# Search for a wanted effective hole mass among crystals that contain selenium

Among 8 crystals that contain selenium, the task is to find one with an effective hole mass of 0.323 mₑ, within 0.030 mₑ. The effective hole mass is calculated with RPBE in SIESTA, one candidate at a time. Before these calculations, the structures were relaxed with PBEsol.

For each candidate, the minimum direct gap has been calculated before. These values are collected in the table below.

```
candidate    structure  minimum direct gap (eV)
LiLaW2Se8          I-4                     0.45
MgZn3CdSe5         R3m                     1.40
Zn4Cd4Te7Se       P3m1                     1.19
Mg4Cd4Te7Se       P3m1                     1.51
Hg3AsSe4I       P6_3mc                     1.58
CdCu2SiSe4         I-4                     0.77
HgSe2C2             Pc                     2.32
MgCd3Se3S          R3m                     1.28
```

Among crystals that contain selenium, a larger minimum direct gap has mostly gone together with a larger effective hole mass in earlier results, and the search uses this to choose the next candidate. The search begins with Zn4Cd4Te7Se. Its effective hole mass is 0.249 mₑ. The result is below the target. We therefore move to a crystal with a larger minimum direct gap, namely MgCd3Se3S (1.28 eV), which gives 0.336 mₑ. With this result, the search for a crystal near 0.323 mₑ is complete.